This section finds the share of Pb replaced by Al at which Pb (fcc) has a volume per atom of 28.4 Å³, within 0.7 Å³. The runs use r2SCAN+rVV10 in VASP. Values can be obtained at 0, 25, 50, 75 and 100 %, but not in between.

The first run, at 75 %, gives 20.4 Å³.

The result is too low, but one run cannot show which way to move. A second run at 25 % gives 28.2 Å³.

The result is close enough to the target. The search took two runs.